## Finding the share of Br replaced by Cl at which CsPbBr3 (cubic perovskite) reaches a given volume per atom

At which share of Br replaced by Cl does CsPbBr3 (cubic perovskite) have a volume per atom of 35.5 Å³, within 0.3 Å³? The calculations below, done with PET-OMAD-S in UPET 0.3.1, answer this. Settings other than 0, 33.3, 66.7 and 100 % cannot be run.

At 33.3 %, the first run gives 38.8 Å³.

Too high. One point does not tell which way to move, so the next run is at 66.7 % and gives 37.1 Å³.

Drawing a straight line through the last two results puts the target near 98 %. I ran the nearest setting, 100 %, and got 35.4 Å³.

100 % gives 35.4 Å³, which meets the target. The search took three runs.

The table lists every run from the steps above, in order.

```
share replaced (%),volume per atom (Å³)
33.3,38.8
66.7,37.1
100,35.4
```